Here we search 13 crystals that contain sulfur for one whose density comes to 4.407 g/cm³ within 0.100 g/cm³. Calculations with PBE in VASP 6.6.1 are run for one candidate at a time. To guide the search, we can use the mean atomic mass of each candidate, which is already known and given in the table.

| candidate | mean atomic mass (u) |
|---|---|
| GeS2 (Fdd2) | 45.58 |
| VTl2CS (P-6m2) | 100.75 |
| CaPbS2 (P4/mmm) | 77.85 |
| Zn6TeS5 (Cm) | 56.68 |
| Mg6HgS7 (R-3m) | 40.77 |
| Ta2S5 (P2/m) | 74.60 |
| Sn5Se3S2 (R-3m) | 89.46 |
| Zn3Cd5SeS7 (R3m) | 66.35 |
| Zn2Cd3HgS6 (Cm) | 71.75 |
| ScTaS2 (P-3m1) | 72.51 |
| NiPdRh4S8 (F-43m) | 59.52 |
| Ge2Sb2Te3S2 (Cm) | 92.86 |
| CdHgSb2S4Cl2 (Pmn2_1) | 75.57 |

To choose among the candidates, we relied on a trend seen in earlier results for crystals that contain sulfur: a higher mean atomic mass mostly goes with a higher density.

1. First we calculate Ta2S5, which gives 5.001 g/cm³.
2. This is too high, so we next take a crystal with a lower mean atomic mass: Zn3Cd5SeS7, whose mean atomic mass is 66.35 u. It gives 4.542 g/cm³.
3. From a linear estimate based on the last two results, a mean atomic mass of about 63.92 u should reach the target. The best match left is NiPdRh4S8, at 59.52 u, which gives 5.812 g/cm³.
4. The result for NiPdRh4S8 does not fit the rule of thumb, since it lies further from the target than before. More than the mean atomic mass must play a part, so we keep searching. We need to bring the value down, so the next crystal should have a lower mean atomic mass. We pick Mg6HgS7 (40.77 u) and get 3.675 g/cm³.
5. A linear estimate from the last two results points to a mean atomic mass of roughly 47.19 u. Among the crystals not yet calculated, GeS2 is nearest at 45.58 u, and we obtain 2.576 g/cm³.
6. The result for GeS2 moved away from the target, against the rule of thumb. So the mean atomic mass is not all that counts, and we continue the search. Since we are below the target, we look for a higher mean atomic mass. For Zn6TeS5 it is 56.68 u, and the result is 4.352 g/cm³.

This crystal fulfils the target of 4.407 g/cm³. It is the one we were looking for, found after six runs.